Using r2SCAN in the unnamed code, we looked for the share of Mg replaced by Zn at which the transverse speed of sound of MgO (rock salt) comes to 6.1 km/s, allowing a deviation of 0.1 km/s. The available runs are restricted to 0, 25, 50, 75 and 100 %, and intermediate settings were not computed.

Starting at 100 %, we obtain 3.3 km/s.

With the first run at an extreme setting giving too low a value, there was only one way to go, and 75 % was run next, giving 3.8 km/s.

The change was in the right direction but too small, and the next run, at 25 %, goes further. It gives 5.2 km/s.

That step went the right way but not far enough, so we moved further to 0 %, which gives 6.1 km/s.

That is close enough to the target, 6.1 km/s, and the search stops here after four runs.

All of these runs are collected in the following table in the order in which they were carried out.

| share replaced (%) | transverse speed of sound (km/s) |
|---|---|
| 100 | 3.3 |
| 75 | 3.8 |
| 25 | 5.2 |
| 0 | 6.1 |